### CdSe (zinc blende): the biaxial strain in the plane normal to [111] required for a given shortest interatomic distance

Calculations with PBEsol in the unnamed code were used to find the biaxial strain in the plane normal to [111] at which CdSe (zinc blende) has a shortest interatomic distance of 2.616 Å, within 0.001 Å. The settings at which runs are possible are limited to -2.5, -1.67, -0.83, 0, +0.83 and +1.25 %.

The search was started at 0 %, where 2.633 Å was obtained. So far the value is too high. The next setting, -0.83 %, was picked on the side indicated by the fact that stretching a crystal usually moves its atoms apart, and it gave 2.624 Å. From a straight line through the last two runs, the target is expected at about -1.57 %. The closest available setting is -1.67 %, and it gave 2.616 Å. The target of 2.616 Å is met within the tolerance, so no further runs were needed.